Lattice parameter a of Hf2SiGeO8 (I-4) as a function of pressure

We determine, with MACE-MPA-0 calculations in MACE, the pressure that brings the lattice parameter a of Hf2SiGeO8 (I-4) to 4.7706 Å within 0.0030 Å. The available settings are limited to 0, 3, 6 and 12 GPa.

At 0 GPa, the first run yields 4.8376 Å. So far the value is too high. The next setting, 6 GPa, is chosen on the side indicated by the fact that pressure usually shortens the lattice parameters, and it gives 4.8034 Å.

A straight line through the two latest runs meets the target at roughly 11.8 GPa. The next run is therefore at 12 GPa, the nearest available setting, giving 4.7710 Å. The result lies within the tolerance, so the search stops here.